**Data on LiGaS2 (P-3m1): in-plane stress versus biaxial strain in the (0001) plane**

The aim here is to find the biaxial strain in the (0001) plane at which the in-plane stress of LiGaS2 (P-3m1) reaches 2.29 GPa within 0.60 GPa, using PET-OMAD-S+D3(BJ) calculations in UPET. Runs are available at -3, -1.5, +1.5 and +3 % and at no other settings, which means the setting in question can only be one of these.

The initial run is made at +3 % and gives 4.98 GPa. It is known that more stretching needs more tensile stress. With the current value too high, this pointed the search toward +1.5 %, and the run there gave 2.66 GPa. That is close enough to 2.29 GPa to fall within the tolerance, and no further runs were needed.